The task is to find, among 12 crystals of three elements, a crystal whose effective hole mass is 0.149 mₑ, with a tolerance of 0.030 mₑ. Each candidate is calculated in turn using revPBE in FLEUR. The geometries were not relaxed with the method used here but beforehand with PBEsol. The table below lists the band gap of each candidate, taken from earlier calculations.

```
candidate  structure  band gap (eV)
ZnCdTe2         P3m1           0.99
NaLi5Sb2        P3m1           0.67
Sc3InN4         C2/m           1.03
Cu4SO          P-43m           1.17
CsAgF2        P4/mmm           1.64
Al2AsP           R3m           1.43
Au4SO          P-43m           1.17
CaCd2P2        P-3m1           1.06
In6AsP5         P3m1           0.45
CsTlF2        P4/mmm           3.18
CaZn2As2       P-3m1           0.58
ScInN2           R3m           1.39
```

The choice is guided by earlier results for crystals of three elements, in which those with a larger band gap mostly have a larger effective hole mass as well. The first candidate is NaLi5Sb2, whose effective hole mass comes out as 0.440 mₑ. That is too high, so the next candidate is a crystal with a smaller band gap: In6AsP5, whose band gap is 0.45 eV. It gives 0.131 mₑ. This crystal is therefore the one we were looking for, and no further candidates need checking.